## Adjusting the biaxial strain in the (110) plane to reach a set in-plane stress in ZnCu2SiTe4 (I-42m)

At which biaxial strain in the (110) plane does the in-plane stress of ZnCu2SiTe4 (I-42m) come to 1.48 GPa, within 0.30 GPa? This was determined from PBEsol calculations performed in GPAW. Runs are available at -3, -1.5, +1.5 and +3 % and at no other settings.

At −3 %, the initial run gave a value of −3.27 GPa.

The next setting, +1.5 %, was selected on physical grounds: the value so far was too low, and more stretching needs more tensile stress. This run gave 1.56 GPa.

The result is within the tolerance, and no further runs were needed. In total the search took two runs.

An interpolation between the runs indicates that 1.48 GPa itself would be obtained at roughly +1.43 %.